Which shear strain between [0001] and [1-100] gives GaAlP2 (R3m) a band gap of 0.526 eV? We accept results within 0.006 eV. The calculations use Quantum ESPRESSO 7.5 with PBEsol. We can only run the calculation at 0, +1.2, +2.4 and +3.6 %. No other settings are available.

At +1.2 %, the first run gives 0.571 eV. The result is too high, and one run cannot tell us which way to move. At +3.6 % we get 0.475 eV. Fit a straight line to the last two points. It predicts the target at about +2.3 %. So we try +2.4 %, which gives 0.528 eV. This meets the target. At +2.4 %, the value is 0.528 eV. The search took three runs.

The runs are summed up in the table that follows. They appear in the order in which they were made.

```
strain (%)  band gap (eV)
1.2                 0.571
3.6                 0.475
2.4                 0.528
```